# Finding the strain along [010] under uniaxial stress that gives SnSiO4 (C2) the wanted transverse strain

Goal: find the strain along [010] under uniaxial stress at which the transverse strain of SnSiO4 (C2) is 0.5 %, give or take 0.1 %. The calculations are done with PBEsol in VASP. Runs can only be done at the following settings: -1.5, -0.75, +0.75 and +1.5 %.

At +0.75 %, the first calculation gives −0.3 %.

So far the result is too low. The physics helps here: a crystal that is stretched in one direction usually shrinks across it. Following that, we go to −1.5 %, which gives 0.5 %. With that, the result is inside the tolerance and no further runs are needed.